A crystal is sought among 11 crystals of four elements whose formation energy lies within 0.1000 eV/atom of -2.3325 eV/atom. The candidates are calculated in turn with PBE, run in GPAW 26.7.0. The search is guided by the mean atomic mass, which is known for all candidates:

```
candidate,structure,mean atomic mass (u)
Na2Sb2SeO3,Imm2,52.1
LaTaSn2O6,R-3,65.3
Ca2VInO6,P2_1/c,34.2
La2YScO6,P3m1,50.8
BaAl2SnO6,P4/mmm,40.6
NiAgAu2Sn2,Cmcm,133.0
Fe2Ni8PdPt,Pm,73.6
LaLuSc2O6,P-3m1,50.0
Cs2BaHfS4,P-3m1,88.7
Cs2GePbI6,P4/m,130.7
Ge4Te2SeS,Pmm2,82.1
```

For crystals of four elements, earlier results indicate that a higher mean atomic mass mostly goes with a higher formation energy. The search uses this relation.

The first candidate is Cs2BaHfS4. Its formation energy comes out as -1.2931 eV/atom. The value is too high. Moving to a lower mean atomic mass, we calculate LaTaSn2O6, whose mean atomic mass is 65.3 u, and obtain -2.2682 eV/atom. This matches the target of -2.3325 eV/atom within the tolerance. The crystal sought has been found.